The goal is to find the share of Co replaced by Ni that gives Fe3Co5 (Amm2) a net spin moment per atom of 1.35 μB, within 0.03 μB. Calculations with PBEsol in VASP are used for this. The set of possible settings is 0, 20, 60, 80 and 100 %, and no others can be run.

I started at 80 %. This gives 1.43 μB. This value is too high. One run does not show which way to go. So a second run is made at 100 %. It gives 1.33 μB. The target of 1.35 μB is met within the tolerance. The search took two runs.